The aim is to find the strain along [100] under uniaxial stress at which the uniaxial stress of Sr2HfTiO6 (P4/mmm) reaches -5.119 GPa, within 0.500 GPa. This is determined by calculations with PBEsol in VASP 6.6.1. Calculations are available only at -2, -1, +1 and +2 %.

The search was started at +2 %, where a value of 5.121 GPa was obtained. As the result is too high and more stretching needs more tensile stress, the search was moved accordingly. With +1 %, 2.592 GPa was obtained. From a straight line through the last two points, the target is expected at approximately -2.0 %, so the nearest available setting, -2 %, was used next, giving -5.392 GPa. This is within the tolerance of the target, and the search was ended after three runs.